**Selecting from point defects in crystals that contain nitrogen by maximum gap near the Fermi level**

The aim is to find, among 9 point defects in crystals that contain nitrogen, a crystal whose maximum gap near the Fermi level is 1.40 eV to within 0.10 eV. Candidates are calculated one after another using PBE in CP2K. The table below lists the change in volume per atom of each candidate, taken from previous calculations.

```
candidate    crystal structure                      defect  change in volume (%)
Si3Ge3N8                    Pm  In-doped, cell of 28 atoms                  3.67
TiSi2GeN4O2                 P1                      25% Cl                  7.44
TiSiN2O                     Cm                     16.7% F                  0.09
Ge3N4                   P6_3/m  Al-doped, cell of 28 atoms                  0.14
Ga2InN3                 Cmc2_1                    12.5% Si                 -0.80
NaPN2                    I-42d  Sb-doped, cell of 32 atoms                  5.43
ScInN2                    P2/m   O-doped, cell of 24 atoms                  0.50
Sc2AlN3                  P-3m1   O-doped, cell of 24 atoms                 -0.30
Sc5AlN6                   P2/m                      20% Mg                 -0.74
```

Previous calculations on point defects in crystals that contain nitrogen show that a larger maximum gap near the Fermi level is mostly found together with a larger change in volume per atom. The next candidate is chosen with this in mind. Calculation begins with TiSiN2O with 16.7% F, which gives 2.05 eV. The last value being too high, Ga2InN3 with 12.5% Si follows, with a smaller change in volume per atom of -0.80 %. It returns 0.51 eV. A linear estimate places the target at a change in volume per atom of about -0.29 %. The closest remaining choice, O-doped Sc2AlN3 with -0.30 %, returns 0.52 eV. Result: no crystal found. Judging by the results so far and the rule that guided the search, the change in volume per atom of the sought crystal is expected to lie between -0.30 % and 0.09 %. No untried candidate lies in this interval. The closest result was 2.05 eV, for TiSiN2O with 16.7% F.